At which share of Zr replaced by Ti does the density of ZrHfS4 (P-3m1) reach 5.006 g/cm³, within 0.007 g/cm³? PBE+D3(BJ) calculations in the unnamed plane-wave code are used to find out. Runs are restricted to 0, 25, 50, 75 and 100 %, with no intermediate settings possible.

Starting from 100 % gives 4.912 g/cm³. Since the first run, at the extreme setting, came out too low, the search can only move in one direction. 50 % comes next and gives 4.989 g/cm³. The last step helped but fell short. The run at 0 %, further along, gives 5.060 g/cm³. The results at 0 % and 50 % bracket the target. A run at 25 %, in between, yields 5.026 g/cm³. Neither 25 % nor 50 % gives a result within the tolerance, although the target of 5.006 g/cm³ lies between them and no setting exists in between. The best is 50 %, with 4.989 g/cm³. A straight line through both results meets the target at roughly 39 %.